### Finding the share of Ge replaced by Si that gives Ge5SnN8 (Pm) a wanted lattice parameter c

We want to find the share of Ge replaced by Si at which the lattice parameter c of Ge5SnN8 (Pm) reaches 7.8724 Å, within 0.0200 Å. To answer this, we run calculations with PBEsol in VASP 6.6.1. For this question, the available settings are 0, 40, 60, 80 and 100 %, and we cannot compute any values in between.

The first run, at 60 %, gives 8.0073 Å.

Because the result is too high and one run gives no direction, we add a run at 40 %, which yields 8.0682 Å.

We reverse the direction and run at 80 %, on the other side, which gives 7.9589 Å.

The last change helps but falls short, so the next run goes further, to 100 %. It yields 7.8667 Å.

Since the value is within the tolerance, the search ends.